## Which pressure gives HfC (zinc blende) the wanted volume per atom

The question is at which pressure the volume per atom of HfC (zinc blende) reaches 15.192 Å³, within 0.070 Å³. I answered it with PET-MAD-S 1.6+D3(BJ) calculations in UPET 0.3.1. The available settings for runs are 0, 4, 8 and 12 GPa, and no others.

The first setting is 12 GPa. The result is 14.682 Å³. The value so far is too low. Since pressure lowers the volume per atom, the next run was 4 GPa, which gave 15.320 Å³. The target lies between the results at 4 GPa and 12 GPa, so the next run is at 8 GPa, between them. It gives 14.984 Å³. No setting reaches the target of 15.192 Å³ within the tolerance. The target lies between the results for 4 GPa and 8 GPa, which are neighbouring settings, but neither result is close enough. The closest is 4 GPa, at 15.320 Å³. A straight line between the two results reaches 15.192 Å³ at about 5.5 GPa.